At which biaxial strain in the (110) plane does the volume per atom of RbCl (CsCl type) reach 30.182 Å³, within 0.090 Å³? We answer this with PBEsol calculations in Quantum ESPRESSO 7.5. Calculations are available only at -2.4, -1.2, 0, +1.2 and +2.4 %.

A first calculation at -2.4 % returns 28.365 Å³. -1.2 % is chosen next because the value is too low and stretching a crystal usually gives it more volume. This run gives 28.813 Å³. From a straight line through the last two runs, the target lies near +2.5 %. Running at the nearest setting, +2.4 %, yields 30.136 Å³. This lies within the tolerance, and the search ends after three runs.